The target is a Debye temperature of 247.97 K, within 20.00 K, among 11 crystals that contain magnesium. Each candidate is calculated in turn with SevenNet-l3i5, using SevenNet. Each candidate's volume per atom, taken from earlier calculations, is shown in the following table.

| candidate | structure | volume per atom (Å³) |
|---|---|---|
| MgHf4Pt | C2/m | 20.6 |
| Mg3ZnSe4 | Cm | 26.2 |
| MgS | rock salt | 17.9 |
| Mg2Pt3O8 | R-3m | 12.2 |
| Mg4SiGe2SnO12 | P1 | 11.4 |
| Mg2SiSnN4 | C2 | 12.5 |
| MgAlGaO4 | Imma | 10.3 |
| MgZn2S3 | P3m1 | 21.2 |
| MgZn2Cd3Te6 | P31m | 33.9 |
| Sr3MgO | Pm-3m | 31.1 |
| MgHgGeSnO6 | R3 | 11.9 |

In earlier results for crystals that contain magnesium, crystals whose volume per atom is larger mostly had a lower Debye temperature. The search follows this rule within the family. Mg4SiGe2SnO12 comes first. Its Debye temperature is 500.97 K. Since the result exceeds the target, Mg3ZnSe4 follows, its volume per atom being larger at 26.2 Å³. The result is 246.98 K. With this result, the crystal sought has been found, and the search stops after two runs.